The pressure at which CdPbS2 (P3m1) reaches a chosen volume per atom

The task was to determine the pressure that brings the volume per atom of CdPbS2 (P3m1) to 28.8 Å³ within 0.1 Å³. I used PET-OMat-S in UPET 0.3.1 for this. As it stands, we can compute results at 0, 1, 2, 3 and 4 GPa and at no other settings.

At 0 GPa, the first calculation gave 30.8 Å³. With the result too high, I relied on the fact that pressure lowers the volume per atom. That points towards 2 GPa, which gave 29.4 Å³.

Drawing a straight line through the last two results, one arrives at about 2.9 GPa. The closest setting available is 3 GPa, and it gave 28.8 Å³. With 28.8 Å³ at 3 GPa, the target of 28.8 Å³ is met, after three runs.